Finding the biaxial strain in the (0001) plane that gives CdCu2SnO4 (P-3m1) a desired density

Calculations with PET-OMat-S in UPET are used to determine the biaxial strain in the (0001) plane at which CdCu2SnO4 (P-3m1) reaches a density of 5.707 g/cm³, allowing a deviation of 0.010 g/cm³. Calculations are available only at 0, +1.2, +2.4 and +3.6 %, so the answer can be given only in terms of these settings.

The first run, at 0 %, gives 5.802 g/cm³. It is established that stretching a crystal usually lowers its density. As the value found up to this point is too high, the search continued at +1.2 %, where the calculation gave 5.712 g/cm³. This lies within the tolerance of the target, and the search therefore ends here.